Search among crystals that contain selenium by density of states near the Fermi level

This section searches 9 crystals that contain selenium for one with a density of states near the Fermi level of 0.512 states/eV per atom, within 0.009 states/eV per atom, calculating one candidate at a time with r2SCAN+D3(BJ) in the unnamed code. All calculations use structures relaxed beforehand with PBE+D3(BJ).

Already available for all candidates is the mean atomic mass, listed here.

\begin{tabular}{lrr}
\hline
candidate & structure & mean atomic mass (u) \\
\hline
TaPtTe2Se2 & Pm & 131.53 \\
LuNbSe4 & P-6m2 & 97.29 \\
HfTaSe3S & Cm & 104.74 \\
Ga2Cu2TeSe3 & R3m & 78.88 \\
ZrTiSe4 & P2/m & 75.83 \\
ReMoSe2S2 & P-6m2 & 84.04 \\
TaSeS & P2\_1/m & 97.33 \\
ScBi3Te2Se & R3m & 143.72 \\
NbPtTe2Se2 & Pm & 116.85 \\
\hline
\end{tabular}

Guiding the choice is a trend seen in earlier results for crystals that contain selenium: a higher mean atomic mass mostly goes with a higher density of states near the Fermi level. The search begins with TaPtTe2Se2, which gives 0.543 states/eV per atom. This is too high, so a crystal with a lower mean atomic mass comes next: NbPtTe2Se2, whose mean atomic mass is 116.85 u. It gives 0.516 states/eV per atom. After two runs, NbPtTe2Se2 gives 0.516 states/eV per atom, which meets the target.